### Finding the pressure at which KYS2 (R-3m) has the required maximum zone-centre phonon frequency without LO shift

PBE calculations in GPAW 26.7.0 are used to find at which pressure the maximum zone-centre phonon frequency without LO shift of KYS2 (R-3m) equals 280 cm⁻¹, within 1 cm⁻¹. Calculations can be carried out only at the following settings: 0, 1, 2 and 3 GPa.

A first run at 2 GPa yields 276 cm⁻¹. A second run at 3 GPa is needed, as the value is too low and one point does not show the direction. It gives 280 cm⁻¹. This is within the tolerance of the target, and the search ends.